Among 11 crystals that contain oxygen, we seek one with a minimum direct gap of 1.94 eV to within 0.08 eV, calculating the minimum direct gap with PBE in VASP 6.6.1 for one candidate at a time.

Earlier calculations provide the formation energy for every candidate, as summarised in the following table.

| candidate | structure | formation energy (eV/atom) |
|---|---|---|
| Ba2NbSbO6 | Amm2 | -2.4344 |
| ZrGeO4 | P2_12_12 | -2.4319 |
| LiPO2 | R-3m | -1.0899 |
| NbInPb2O6 | P4/mmm | -1.7304 |
| Sc3GaO6 | Cm | -3.0325 |
| HfTiMn2O6 | R3 | -2.5378 |
| GaInBi2O6 | P-6m2 | -1.3869 |
| ZrHfGe2O8 | Cmm2 | -2.4657 |
| Mg3Zn3Cd2O8 | P3m1 | -1.7557 |
| Si4BiSb3O14 | R-3m | -1.8170 |
| LuNbSiGeO8 | I-4m2 | -2.5992 |

Previous results for crystals that contain oxygen reveal an inverse correlation: those with a higher formation energy mostly exhibit a smaller minimum direct gap. This informs the order of evaluation.

1. The first candidate, Si4BiSb3O14, gives a minimum direct gap of 2.46 eV.
2. With the value too high, a higher formation energy is sought, and GaInBi2O6 (-1.3869 eV/atom) is selected. It returns 1.92 eV.

This crystal thus satisfies the target, and the search ends after two runs in total.